This section searches for the strain along [100] under uniaxial stress that gives ZnPd (P4/mmm) a volume per atom of 14.365 Å³, with a tolerance of 0.008 Å³. All runs use PBE, as implemented in GPAW 26.7.0. Calculations are available only at -2, -1, 0, +1 and +2 %.

We start at 0 %, which gives 14.414 Å³. It is known that stretching a crystal usually gives it more volume. With the value so far too high, the search moves to -1 %, which yields 14.370 Å³. This meets the target: -1 %, with 14.370 Å³.